At which share of As replaced by P does InAs (zinc blende) have a mean nearest-neighbour distance of 2.594 Å? A deviation of up to 0.005 Å is accepted. The search uses PET-OMAD-S calculations run in UPET. No runs can be made at settings other than 0, 25, 50, 75 and 100 %.

The first run is made at 100 %. It gives 2.546 Å.

Step one took the extreme setting. The value came out too low. This leaves settings on a single side. 50 % is chosen next. The result is 2.576 Å.

The last two results define a straight line. It meets the target near 20 %. The next run is at 25 %, the nearest available setting, and gives 2.591 Å.

The condition is fulfilled. No further runs are needed.